Using PET-OMAD-S in UPET 0.3.1, we go through 9 crystals that contain gallium one by one, looking for a Young's modulus of 76 GPa within 10 GPa. We already have the mean nearest-neighbour distance for all candidates from earlier calculations. Here they are:

| candidate | structure | mean nearest-neighbour distance (Å) |
|---|---|---|
| Sc2GaBiN4 | C2/m | 2.1892 |
| Ga2In3As2P3 | Imm2 | 2.4877 |
| AlGa4Sb5 | I-4m2 | 2.6483 |
| TiGa3N4 | Pm-3m | 2.1188 |
| GaCuRu | I4mm | 2.5378 |
| Ga4SbN3 | P-43m | 2.1019 |
| Al3Ga2B3N8 | Pm | 1.7013 |
| Ga3B2Sb2P3 | R3m | 2.2407 |
| GaAlN2 | R-3m | 2.0547 |

Among crystals that contain gallium, a larger mean nearest-neighbour distance has mostly gone with a lower Young's modulus in earlier results. We use that to guide the choice.

1. To start, we calculate Sc2GaBiN4 and get 223 GPa.
2. The value lies above the target, and GaCuRu, whose mean nearest-neighbour distance of 2.5378 Å is larger, is tried next. The result is 129 GPa.
3. The result is too high, so the next mean nearest-neighbour distance should be larger. AlGa4Sb5 has 2.6483 Å. It gives 68 GPa.

This crystal meets the requirement, which finishes the search after three runs.